# Selection from crystals that contain copper on the basis of formation energy

Which of 15 crystals that contain copper has a formation energy of -1.02 eV/atom, within 0.06 eV/atom, was determined by calculating the formation energy of the candidates one by one with PBEsol in VASP 6.6.1.

Values of the mean atomic mass, available for all candidates beforehand, are collected below.

```
candidate	mean atomic mass (u)
CoNi2Cu (P2/m)	60
CuRh (WC type)	83
CuAs2O4 (P4_2/mbc)	40
Y4Cu3Ir (Im-3m)	92
ScZrCu2 (P4/mmm)	66
LiCu4Sb2P (P4/mmm)	67
CuIr2 (fluorite)	149
CuIrWMo (Pmm2)	134
Fe4CoCuO8 (F-43m)	34
MgCu2SiO4 (P-3m1)	30
CuAg6Pt7 (Amm2)	148
Cu6TeSe3S2 (P3m1)	67
Cu8SO3 (P-42m)	49
CuRuMo2 (P4mm)	89
Cu3Ag (Pmmn)	75
```

Earlier results for crystals that contain copper show that those with a higher mean atomic mass mostly have a higher formation energy. This trend was used to guide the choice of candidates.

The first candidate was CuIr2, for which a formation energy of 0.83 eV/atom was obtained. The result lay above the target. Accordingly, a candidate with a lower mean atomic mass was selected, namely MgCu2SiO4 (30 u), which gave -1.41 eV/atom. Fitting a straight line to the last two results pointed to a mean atomic mass of about 51 u. Next was Cu8SO3, with 49 u, the nearest available. Result: -0.32 eV/atom. As the value was too high, Fe4CoCuO8 was taken next because of its lower mean atomic mass of 34 u. A value of -1.19 eV/atom was obtained. According to a linear estimate, the target corresponded to a mean atomic mass of about 37 u. The next candidate was CuAs2O4 (40 u), which gave -1.05 eV/atom. With this value, the crystal sought was found, and no further candidates were examined.